The aim here is to find the pressure at which Ta2NbSi6 (C222) attains a lattice parameter c of 6.5528 Å, to within 0.0030 Å. The answer comes from calculations with PBE, run in VASP. Calculations are available only at the following settings: 0, 2.5, 5 and 7.5 GPa.

The search begins at 0 GPa, where the result is 6.5991 Å.

It is well established that pressure usually shortens the lattice parameters. As the current result was too high, the setting 2.5 GPa was the sensible next choice, and it returned 6.5758 Å.

On a linear estimate from the last two runs, the target lies near 5.0 GPa. The nearest setting on offer is 5 GPa, with a result of 6.5534 Å.

The result falls within the tolerance, which concludes the search.

For reference, all of the runs discussed so far are collected in the following table, in the sequence in which they were made.

```
pressure (GPa)   c (Å)
0               6.5991
2.5             6.5758
5               6.5534
```